Which of 12 crystals of space group Ama2 has a band gap on the k-point mesh of 0.79 eV, within 0.05 eV? Candidates are calculated one at a time, using r2SCAN in VASP. Structure relaxation used a different method: PBE+U. Gaps under 0.1 eV are given as zero.

For every candidate, the mean atomic mass is already known:

| candidate | mean atomic mass (u) |
|---|---|
| CrNi2BiO6 | 47.44 |
| V3CrO4F4 | 28.73 |
| MnAg4O3 | 66.80 |
| Mn2PbO4 | 54.44 |
| RbV4O9 | 30.94 |
| Co2PbSb3O8 | 58.45 |
| Fe2PbSb3O8 | 58.01 |
| Co2Ag2Si2O7 | 38.60 |
| SrMnSn2O7 | 44.72 |
| CaMnGe2O7 | 32.02 |
| Mn2Ag2Ge2O7 | 44.84 |
| Na2Co2Si2O7 | 25.54 |

Among crystals of space group Ama2, a higher mean atomic mass mostly goes with a smaller band gap on the k-point mesh. Earlier results show this. The choice of candidate follows it.

First up: Co2Ag2Si2O7, with a calculated band gap on the k-point mesh of 1.07 eV.

The value lies above the target. A candidate with a higher mean atomic mass is needed. SrMnSn2O7, at 44.72 u, gives 1.37 eV.

The result for SrMnSn2O7 moved away from the target. This goes against the rule of thumb. The mean atomic mass alone does not decide the outcome. Since the value is too high, we choose Mn2PbO4, whose mean atomic mass is higher at 54.44 u. Its result is 0.00 eV.

By a linear estimate, the target lies near a mean atomic mass of 48.84 u. The next candidate is CrNi2BiO6 (47.44 u), the closest left. It gives 0.21 eV.

This undershoots. The search turns to Mn2Ag2Ge2O7, whose mean atomic mass is lower at 44.84 u. The result is 0.82 eV.

The result matches 0.79 eV. This crystal is the answer.